To find which of 13 crystals of space group Cmcm has a band gap of 1.2 eV within 0.2 eV, I calculated the candidates one by one using SIESTA at the PBE level. Before these calculations, I relaxed the crystal structures with r2SCAN. The search draws on the known mean atomic mass of each candidate, given in this table.

| candidate | mean atomic mass (u) |
|---|---|
| HfAl | 102.74 |
| InBr | 97.36 |
| PbZrO3 | 69.28 |
| BaSrHf2O6 | 67.79 |
| Re3B | 142.36 |
| SrHfO3 | 62.82 |
| MgHf | 101.40 |
| BaSrZr2O6 | 50.34 |
| TlBr | 142.14 |
| HfPt | 186.79 |
| Sc3AlInN5 | 34.67 |
| NaBr | 51.45 |
| HfPd | 142.46 |

Earlier results for crystals of space group Cmcm show that those with a higher mean atomic mass mostly have a smaller band gap, and I used this to guide the choice.

A first calculation for HfPd gave 0.0 eV. With the result too low, a lower mean atomic mass was called for, and MgHf (101.40 u) came next, giving 0.0 eV. The value was too low. PbZrO3 has a lower mean atomic mass (69.28 u) and gave 2.1 eV. I estimated the required mean atomic mass at about 83.05 u with a straight line through the last two points. InBr, at 97.36 u, was the closest match left and gave 1.1 eV. Its value matches the target of 1.2 eV within the tolerance, so this is the crystal I was looking for.